This section searches 10 crystals that contain sulfur for a minimum direct gap of 1.657 eV within 0.040 eV, calculating one candidate at a time with TPSS in Quantum ESPRESSO. Before these calculations, the structures were relaxed with r2SCAN. The candidates are listed below with their mean atomic mass, which is known beforehand.

```
candidate,mean atomic mass (u)
Zr3HfS8 (P1),59
Cs2S3 (Cmc2_1),72
KIrS2 (P-3m1),74
LaAlS3 (R-3c),52
ZnS (P6_3mc),49
BaMoS4 (I4_1/a),60
ZnS (zinc blende),49
CuCSN (P6_3mc),30
CaS2 (I4/mmm),35
LiIrS2 (P-3m1),66
```

For crystals that contain sulfur, previous calculations indicate that the minimum direct gap is mostly smaller where the mean atomic mass is higher. The candidates are selected on this basis. CuCSN is calculated first and gives 2.620 eV. The result exceeds the target. The next candidate is therefore Zr3HfS8, whose mean atomic mass is higher at 59 u. Its result is 1.144 eV. Too low a result calls for a lower mean atomic mass. The candidate ZnS (P6_3mc), at 49 u, gives 2.386 eV. Joining the two most recent results by a straight line indicates a mean atomic mass of about 55 u. Among those left, LaAlS3 (52 u) lies nearest and gives 1.652 eV. With this result the search among the crystals is complete, after four runs.